Biaxial strain in the (0001) plane as a means of fixing the density of V2GaC (P6_3/mmc)

Target: a density of 6.24 g/cm³ ± 0.01 g/cm³ for V2GaC (P6_3/mmc). Parameter varied: biaxial strain in the (0001) plane. Method: CHGNet 0.3.0, the chgnet package. The protocol allows calculations at -1, 0, +1 and +2 % and at no intermediate or further settings.

Run 1, at −1 %, gives 6.37 g/cm³. At this stage the result is too high, and stretching a crystal usually lowers its density. Setting 0 % is therefore run next. It gives 6.30 g/cm³. The last two runs, joined by a straight line, place the target at about +0.9 %. At +1 %, the nearest setting available, the result is 6.24 g/cm³. The value is within the tolerance, which ends the search after three runs.